# Selection of a crystal with a given effective hole mass from crystals of space group P-3m1

Among 12 crystals of space group P-3m1, one with an effective hole mass of 0.9 mₑ ± 0.1 mₑ is to be found. PBEsol calculations in FLEUR are made for one candidate at a time. From earlier calculations, the following values of band gap are available for the candidates:

```json
[
  {"candidate": "CaZn2As2", "band gap (eV)": 0.446},
  {"candidate": "CaZn2P2", "band gap (eV)": 0.727},
  {"candidate": "Na2CuBr3", "band gap (eV)": 1.376},
  {"candidate": "MgBe2N2", "band gap (eV)": 3.998},
  {"candidate": "Zr2SN2", "band gap (eV)": 0.526},
  {"candidate": "LaIn2SbO6", "band gap (eV)": 0.795},
  {"candidate": "CsAu3S2", "band gap (eV)": 1.693},
  {"candidate": "La2SeO2", "band gap (eV)": 2.349},
  {"candidate": "CaMg2P2", "band gap (eV)": 1.265},
  {"candidate": "CdPb2Se3", "band gap (eV)": 0.348},
  {"candidate": "LuYO3", "band gap (eV)": 4.016},
  {"candidate": "Sc2Se3", "band gap (eV)": 1.075}
]
```

Earlier results for crystals of space group P-3m1 show that those with a larger band gap mostly have a larger effective hole mass. This was used to guide the choice of candidates. The search is started with CaMg2P2. Its effective hole mass is found to be 0.3 mₑ. With the result below the target, La2SeO2 is calculated next, as its band gap of 2.349 eV is larger. This yields 1.0 mₑ. This crystal matches the target of 0.9 mₑ within the tolerance and is taken as the result of the search.